From 10 sheets that contain yttrium, a crystal is to be identified whose minimum direct gap is 1.361 eV, within 0.070 eV. The minimum direct gap is obtained one candidate at a time from PBE calculations in VASP. The mean nearest-neighbour distance of each candidate is known from earlier calculations and is listed below.

```
candidate	mean nearest-neighbour distance (Å)
YInSe2Cl2	2.5948
YGeSbSe4	2.6849
YInTe2Cl2	2.6831
YSnSbTe4	3.0773
Y2Te2S	2.9623
Y2Se3	2.8148
Y2Te3	3.0351
Y2Ge2S5	2.6933
YGeSbTe4	2.9747
Y2S3	2.6860
```

Among sheets that contain yttrium, the minimum direct gap has in earlier results mostly fallen as the mean nearest-neighbour distance rises, and the search is guided accordingly.

The first candidate is YInTe2Cl2, whose minimum direct gap comes out as 1.870 eV. The result lies above the target. The next choice is therefore Y2Se3, whose mean nearest-neighbour distance of 2.8148 Å is larger. Its result is 2.496 eV. The value for Y2Se3 departs from the target, contrary to expectation from the mean nearest-neighbour distance. Other factors evidently play a part. The search proceeds. As the value exceeds the target, the next candidate should have a larger mean nearest-neighbour distance. This is YSnSbTe4, at 3.0773 Å, which gives 0.615 eV. The last two results, joined by a straight line, point to a mean nearest-neighbour distance of about 2.9732 Å. The nearest candidate left is YGeSbTe4 (2.9747 Å), which gives 0.752 eV. The value is too low. Taking Y2Te2S next, whose mean nearest-neighbour distance is 2.9623 Å and thus smaller, gives 1.366 eV. This lies within the tolerance, and the crystal is accordingly the one sought.